### Search among crystals that contain hafnium for a set Young's modulus

The task is to find a Young's modulus of 192.65 GPa, within 7.00 GPa, among 11 crystals that contain hafnium. Candidates are calculated one at a time using PET-OMat-S in UPET.

Earlier calculations already provide the formation energy for every candidate, listed here.

```json
[
  {"candidate": "ZrHfRuN3", "structure": "P2_1/m", "formation energy (eV/atom)": -1.108},
  {"candidate": "Hf2SiGe", "structure": "Pmc2_1", "formation energy (eV/atom)": -0.705},
  {"candidate": "HfTi2CrN4", "structure": "P2/m", "formation energy (eV/atom)": -1.422},
  {"candidate": "HfPtRuSi2", "structure": "I-4m2", "formation energy (eV/atom)": -0.783},
  {"candidate": "Hf2CrMoN4", "structure": "P4mm", "formation energy (eV/atom)": -1.084},
  {"candidate": "Hf2VC3", "structure": "Immm", "formation energy (eV/atom)": -0.728},
  {"candidate": "Hf2CoRu3Si4", "structure": "C222", "formation energy (eV/atom)": -0.705},
  {"candidate": "Hf7CN6", "structure": "R-3m", "formation energy (eV/atom)": -1.710},
  {"candidate": "HfVNi4", "structure": "Pmmn", "formation energy (eV/atom)": -0.321},
  {"candidate": "Zr3HfCN3", "structure": "R3m", "formation energy (eV/atom)": -1.622},
  {"candidate": "ZrHf2N2", "structure": "R3m", "formation energy (eV/atom)": -1.504}
]
```

Among crystals that contain hafnium, a higher formation energy has mostly gone with a lower Young's modulus in earlier results, and the search uses this as a guide. First, HfPtRuSi2: the result is 220.09 GPa. The result exceeds the target. We move to a higher formation energy and take Hf2SiGe (-0.705 eV/atom), which yields 191.94 GPa. With this, the crystal that was looked for is found.